A worked example: biaxial strain in the (001) plane and the mean nearest-neighbour distance of ZnAl2P2I2 (C2)

Here we search for one setting. What biaxial strain in the (001) plane brings the mean nearest-neighbour distance of ZnAl2P2I2 (C2) to 2.4481 Å? We accept any result within 0.0020 Å. The runs use MACE with MACE-MPA-0. The available settings are -2, -1, 0, +1 and +2 %. No values in between can be computed here.

Run one, at 0 %, gives 2.4381 Å. So far the value is too low. Since stretching a crystal usually moves its atoms apart, the search moves to +1 %. That run gives 2.4470 Å. This is close enough to the target of 2.4481 Å. We stop here.